Goal: an in-plane stress of 8.2 GPa for CrRh3 (Cu3Au type), within 0.9 GPa, set by biaxial strain in the (001) plane. All runs are MACE-MPA-0 calculations in MACE. The available settings are limited to -2, -1, +1 and +2 %. No other values can be run.

The search begins at -2 %, with a result of -10.2 GPa. The value is too low. Since more stretching needs more tensile stress, the next run uses -1 %, which gives -4.9 GPa.

The last step went the right way but not far enough. The next run, at +1 %, gives 4.3 GPa. A straight-line estimate gives about +1.8 %. The nearest setting, +2 %, yields 8.0 GPa. The target is met within the tolerance, which ends the search.